Calculations with PET-MAD-S 1.6, run in UPET, can tell us at which biaxial strain in the (010) plane the density of Nb2CN (Imm2) comes to 7.44 g/cm³, within a tolerance of 0.03 g/cm³. It helps to keep in mind that the calculations cover just -1.5, 0, +1.5 and +3 %, and nothing beyond these settings.

The first run, at 0 %, gives 7.82 g/cm³.

With the current result too high, physics offers a clear hint: stretching a crystal usually lowers its density. Following that hint, the search moves to +3 %, which gives 7.44 g/cm³.

This result is within the tolerance, which brings the search to an end.